In this example we wanted to know at which biaxial strain in the (0001) plane the maximum zone-centre phonon frequency without LO shift of GaSe (R3m) reached 296 cm⁻¹, within 1 cm⁻¹. We answered this with PBE+D3(BJ) calculations in the unnamed code. We restricted ourselves to -0.75, 0, +0.75 and +1.5 %, because no calculations could be carried out at any other setting.

We began with a run at 0 %, which gave 302 cm⁻¹. The result was too high. With only one point we could not know which way to go, so a second run at -0.75 % followed. It gave 305 cm⁻¹.

A straight line through the last two runs reached the target at about +1.50 %. The nearest setting available was +1.5 %, which gave 296 cm⁻¹. The value lay within the tolerance, and the search was complete after three runs.